**Screening crystals with the fcc structure by elastic constant C11**

Among 8 crystals with the fcc structure, we look for a crystal whose elastic constant C11 equals 178.23 GPa within 8.00 GPa. Each candidate is calculated in turn with optB86b-vdW in VASP 6.6.1. Earlier calculations provide the volume per atom for every candidate, as the following table shows.

<table>
<tr><th>candidate</th><th>volume per atom (Å³)</th></tr>
<tr><td>Pd</td><td>14.9</td></tr>
<tr><td>Ti</td><td>16.9</td></tr>
<tr><td>Ni</td><td>10.6</td></tr>
<tr><td>Ag</td><td>17.1</td></tr>
<tr><td>In</td><td>26.6</td></tr>
<tr><td>Ru</td><td>13.6</td></tr>
<tr><td>Pt</td><td>15.4</td></tr>
<tr><td>Cu</td><td>11.7</td></tr>
</table>

For crystals with the fcc structure, earlier results link a larger volume per atom to a lower elastic constant C11 in most cases, which directs the search. The search begins with Pt, which yields 329.81 GPa. Being above the target, this points to a crystal with a larger volume per atom, and Ag, at 17.1 Å³, yields 129.93 GPa. A linear estimate from the last two points suggests a volume per atom near 16.7 Å³. The closest remaining candidate is Ti, at 16.9 Å³, giving 138.30 GPa. Search terminated without result. From the results so far and the search rule, the sought crystal should have a volume per atom between 15.4 Å³ and 16.9 Å³. None of the untried candidates falls in this interval. Closest value obtained: 138.30 GPa, for Ti.